### Search among point defects in crystals that contain selenium by substitution energy

Which of 11 point defects in crystals that contain selenium has a substitution energy of 0.48 eV, within 0.05 eV, is determined by calculating the substitution energy for one candidate at a time with r2SCAN in GPAW.

Listed below is the change in volume per atom of every candidate, as known from earlier calculations.

```
candidate   crystal structure                      defect  change in volume (%)
PtSnSe4                  Imma  In-doped, cell of 24 atoms                  1.46
Sb3AsSe3                  R3m   S-doped, cell of 28 atoms                 −1.30
Be3CdSeS3                P3m1  Sb-doped, cell of 32 atoms                  1.83
Zn2SeS                 P6_3mc  Ga-doped, cell of 32 atoms                  1.45
Ge4Te3Se                   Pm  Sb-doped, cell of 32 atoms                  0.35
LaY3Se4                 Pm-3m  Lu-doped, cell of 32 atoms                 −1.77
ZrSnSe2S2                  Cc  Sb-doped, cell of 24 atoms                  0.27
Li2Cu2TeSe               P4mm  As-doped, cell of 24 atoms                 −2.60
Ge2TeSe                   R3m  As-doped, cell of 28 atoms                 −1.43
Ga2CuAsSe2              I-4m2  Sn-doped, cell of 54 atoms                  1.10
Li2Se            antifluorite  Cl-doped, cell of 48 atoms                 −0.04
```

For point defects in crystals that contain selenium, earlier results indicate that the substitution energy is mostly higher where the change in volume per atom is larger. Candidates are chosen accordingly.

A value of 0.41 eV is calculated for the first candidate, As-doped Li2Cu2TeSe.

With the result too low, Lu-doped LaY3Se4 is calculated next, as its change in volume per atom of −1.77 % is larger. The value obtained is 0.40 eV.

The result for Lu-doped LaY3Se4 moved away from the target, against the rule of thumb, so the change in volume per atom is not all that counts. The search is continued. As the last value lies below the target, As-doped Ge2TeSe, with a larger change in volume per atom of −1.43 %, follows. It yields 0.48 eV.

This crystal is therefore the one sought, and the search ends after three runs.